Calculations with PBE+D3(BJ) in VASP 6.6.1 are used to determine the strain along [11-20] under uniaxial stress at which the minimum direct gap of InSe (R3m) equals 0.35 eV, within 0.01 eV. Runs can be performed at -2, -1, 0, +1 and +2 %, and at no other setting.

Starting at +2 %, the calculation returns 0.16 eV. The first run used the extreme setting at one end of the available range, and its value was already too low. Only settings on one side of it could therefore raise the value, and the next run used +1 %, which gave 0.22 eV. A straight line through the last two runs reaches the target at about −1.2 %. The nearest available setting is −1 %, which gives 0.35 eV. This lies within the tolerance of the target value, and the search ends here.